### Which of the crystals that contain molybdenum has the band gap I want?

The task: find among 13 crystals that contain molybdenum one whose band gap is 0.92 eV, within 0.08 eV. I worked through the candidates one at a time with HSE06@PBE in GPAW. The geometries were relaxed beforehand, using rev-vdW-DF2.

Here is the mean atomic mass of each candidate, known in advance:

```
candidate	structure	mean atomic mass (u)
W2Mo2Te6SeS	Pm	119.7
Mo4Te7Se	Pm	113.0
MoSeS	P-6m2	69.0
W2Mo2Te7Se	Pm	127.6
WMoSeS3	P3m1	75.8
MoSiN2Cl4	Amm2	36.7
Mo4Te7S	Cm	109.1
MoSnO5	P2_1/m	42.1
W3MoTe4Se4	Pm	122.8
WMo3S8	Pmm2	60.7
WMoSe4	P-6m2	99.3
WMo3S8	P-6m2	60.7
WMoTe3Se	P3m1	123.6
```

Earlier results offer a useful hint for crystals that contain molybdenum. Those with a higher mean atomic mass mostly have a smaller band gap, so I chose with that in mind.

1. The first candidate is WMoSe4, and its band gap comes out as 1.31 eV.
2. That is too high, so next comes a crystal with a higher mean atomic mass: Mo4Te7S, with 109.1 u. It gives 0.96 eV.

This is the crystal I was looking for, and the search ends after two runs.